At which thickness of a film with (11-20) faces does the band gap of BeSe (wurtzite) reach 3.635 eV, to within 0.030 eV? Calculations with LDA in VASP are used to find out. The crystal structures had been relaxed beforehand with another method, PBE. Calculations can be run only at the following settings: 3.7, 7.3, 11 and 14.6 Å.

The search starts at 7.3 Å. The result there is 3.094 eV. That is too low, and one run does not show which way to go, so a second run is made at 14.6 Å. It gives 2.967 eV. The last step led away from the target, so we change direction and run at 3.7 Å. The result is 3.637 eV. The result falls within the tolerance, so no further runs are needed. In all, three runs were made.